Finding the thickness of a film with (110) faces that gives GaAs (zinc blende) a chosen electron affinity

The question is which thickness of a film with (110) faces brings the electron affinity of GaAs (zinc blende) to 4.060 eV, within 0.030 eV. Runs with PBE in GPAW 26.7.0 are used to find it. The available runs cover the settings 4.1, 10.2, 16.3 and 22.4 Å. No other setting can be run.

The first run, at 4.1 Å, gives 3.735 eV.

The first run was made at an extreme setting. Its result was too low. This left only the settings on one side as candidates. The next choice was 10.2 Å, which gave 4.078 eV. The target was 4.060 eV, and this result lies within the tolerance. The search therefore ends.